**Screening crystals of 5 elements for a target minimum direct gap**

The search covers 9 crystals of 5 elements for a minimum direct gap of 1.200 eV ± 0.200 eV. Each candidate is calculated separately with HSE06 in VASP 6.6.1. Crystal structures were relaxed beforehand with PBEsol.

Each candidate's mean atomic mass is known in advance:

```
candidate,structure,mean atomic mass (u)
CsRb3CuIrC4,P3m1,69
SrZrTiSnO6,F-43m,44
Ba2Sc4ZrHfO12,Pm,46
Na2InH4ClO4,P4/nmm,22
SrMgHfTiO6,F-43m,43
BaCdWMoO8,I-4,55
Rb2Hf2Au2PN3,Fmm2,99
Na2ScH4ClO4,P4/nmm,16
BaSrHfPbO6,F-43m,71
```

For crystals of 5 elements, earlier results link a higher mean atomic mass to a smaller minimum direct gap in most cases. This trend guides which candidate comes next.

First run: BaCdWMoO8, giving 4.204 eV. The result is above target. Next is Rb2Hf2Au2PN3, with a higher mean atomic mass of 99 u, giving 1.189 eV. The result lies within the tolerance, so the search stops at this crystal.